# Identifying a crystal with a specified density among crystals of space group I4_1/amd

Among 14 crystals of space group I4_1/amd, a crystal is sought whose density lies within 0.400 g/cm³ of 2.613 g/cm³. The density is obtained candidate by candidate from r2SCAN calculations in VASP. Each candidate's mean atomic mass, known beforehand, is given in the following table.

```
candidate,mean atomic mass (u)
Au,197.0
Pb,207.2
In,114.8
Fe,55.8
TlSbO2,89.5
Zn,65.4
Rh,102.9
Al,27.0
Mo,96.0
Sr,87.6
Rb,85.5
Cr,52.0
As2Se,76.3
Si,28.1
```

Within crystals of space group I4_1/amd, earlier results suggest that the density is mostly higher where the mean atomic mass is higher. The candidates are chosen with this in mind.

1. The search started from Si, for which the calculated density is 3.060 g/cm³.
2. The last result is too high, so a crystal with a lower mean atomic mass was taken next: Al, with a mean atomic mass of 27.0 u. It gave 2.393 g/cm³.

This identifies the crystal sought, and no further candidates need to be examined.